### Finding the biaxial strain in the (001) plane that gives TiTaAl6 (Cmmm) a target strain normal to the plane

For TiTaAl6 (Cmmm), the biaxial strain in the (001) plane is varied until the strain normal to the plane comes to 0.4 % within 0.1 %. Runs use UPET with PET-MAD-S 1.6. Calculations can be run at -3, -1.5, +1.5 and +3 % and at no other settings.

Starting at +1.5 %, the result is -0.3 %. So far the value is too low. Given that a crystal that is stretched in a plane usually gets thinner across it, -1.5 % is run next and produces 0.4 %. The result lies within the tolerance of the target, and the search stops after two runs.